To find the biaxial strain in its plane at which Sb2TeSe2 (single layer) has a band gap of 0.447 eV, within 0.010 eV, a series of PBEsol calculations was run in VASP. Only the settings 0, +0.75, +1.5 and +2.25 % were available for the runs.

The first run, at 0 %, gives 0.668 eV. The opening run sat at one end of the available settings, and the value it produced was too high. The remaining candidates all lie on one side, so +1.5 % comes next. Its result is 0.518 eV.

A linear estimate from the last two results places the target near +2.21 %, so the next run is at +2.25 %, the closest available setting. It yields 0.447 eV. This meets the target of 0.447 eV within the tolerance, so the search stops after three runs.